## Searching sulfur-doped crystals that contain phosphorus for a target change in volume per atom

Which of 9 sulfur-doped crystals that contain phosphorus has a change in volume per atom of 0.58 %, within 0.04 %? Candidates were calculated one after another with GFN1-xTB in tblite.

Below, the candidates are listed together with their distance to the site's neighbours, taken from earlier calculations.

```
candidate	crystal structure	defect	mean distance to neighbours (Å)
B3P2N	Cmc2_1	S-doped, cell of 48 atoms	1.8880
Al4AsP3	Pm	S-doped, cell of 32 atoms	2.4293
AlIn4As2P3	R3m	S-doped, cell of 30 atoms	2.5984
In5As4P	R3m	S-doped, cell of 30 atoms	2.6081
In5AsP4	R3m	S-doped, cell of 30 atoms	2.6097
Al4In4AsP7	P2	S-doped, cell of 32 atoms	2.5048
Ga2InAsP2	I-4m2	S-doped, cell of 30 atoms	2.4855
GaAlP2	P-4m2	S-doped, cell of 32 atoms	2.4840
Al2Ga3P5	R3m	S-doped, cell of 30 atoms	2.4483
```

For sulfur-doped crystals that contain phosphorus, earlier results indicate that the change in volume per atom is mostly smaller where the distance to the site's neighbours is larger. This served as a guide in the search.

With S-doped Al4AsP3 as the first candidate, the change in volume per atom is 1.66 %. Next, S-doped In5AsP4 was chosen for its larger distance to the site's neighbours of 2.6097 Å, since the previous value was too high. It yields 0.60 %. The search among crystals stopped here, with the sought crystal identified after two runs.